We search 13 films that contain potassium for one with an ionisation energy of 6.6 eV to within 0.1 eV, running r2SCAN calculations in VASP one candidate at a time.

From earlier calculations we already know the band gap of each candidate:

```
candidate      crystal structure    film  band gap (eV)
K2PtC2(11-20)              P-3m1   5.2 Å          0.882
KSeCN(010)                  Pbcm  16.7 Å          4.184
KCl(110)               rock salt   6.6 Å          4.910
KHgS(001)                   C2/m  14.2 Å          1.348
KNa2AsO4(100)              I-42m  14.3 Å          3.898
K2S(111)            antifluorite   8.6 Å          2.514
RbKIBr(110)               P4/mmm   3.5 Å          4.764
KSbO3(10-11)                 R-3   9.1 Å          3.125
KCdSb(100)                P4/nmm   9.6 Å          0.790
KClO3(11-20)                 R3m  14.3 Å          5.780
KNO3(11-20)                  R3m   5.5 Å          3.881
KSbS2(001)                  C2/c  11.7 Å          1.645
RbKS3(100)                Cmc2_1  11.0 Å          1.751
```

Earlier results give us a hint for films that contain potassium. Those whose band gap is larger mostly have an ionisation energy that is higher, so we pick candidates with that in mind. The first candidate is RbKS3(100), with an ionisation energy of 4.8 eV. That is too low, so the next candidate should have a larger band gap: KNO3(11-20), with 3.881 eV. It gives 6.4 eV. A linear estimate from the last two results points to a band gap near 4.147 eV. Among those left, KSeCN(010) is closest with 4.184 eV, and its result is 5.8 eV. This time the rule of thumb fails: KSeCN(010) takes us further from the target, which shows that the band gap alone does not decide the outcome. We continue. We need to go up, so we try a larger band gap: KCl(110) at 4.910 eV, which gives 5.9 eV. The value falls short, so we look for a larger band gap. KClO3(11-20) has 5.780 eV and gives 6.7 eV. This is close enough, so the search ends with this crystal after five runs.